The strain normal to the plane of MgTi2O5 (Cmcm) depends on the biaxial strain in the (001) plane. The setting at which it reaches -1.4 %, within 0.2 %, is located here by calculations with SevenNet-l3i5 in SevenNet. The available settings are restricted to -2, -1, +1 and +2 %, and no intermediate values can be computed.

Starting at +1 %, one obtains -0.8 %. At this stage the result is too high. It is known that a crystal that is stretched in a plane usually gets thinner across it, and the search therefore moves to +2 %, where the value is -1.5 %. This result agrees with the target of -1.4 % within the tolerance, and the search ends after two runs. Interpolated between the runs, the exact target of -1.4 % lies at approximately +1.86 %.